## Biaxial strain in the (11-20) plane and the volume per atom of CsClO3 (R3m)

This search looked for the biaxial strain in the (11-20) plane that brought the volume per atom of CsClO3 (R3m) to 21.322 Å³, within 0.040 Å³, using PET-OMat-S calculations in UPET 0.3.1. No runs were possible at settings other than -1.5, -0.75, 0, +0.75 and +1.5 %.

The first run, at 0 %, gave 21.450 Å³.

At this point the result was too high. It is known that stretching a crystal usually gives it more volume, so the search moved to −0.75 %. This gave 21.233 Å³. Since −0.75 % and 0 % are neighbouring settings and their results enclosed 21.322 Å³, no further runs were possible. Neither was within the tolerance. The closest value, 21.233 Å³, came from −0.75 %, and a straight line between the two results reached the target at about −0.44 %.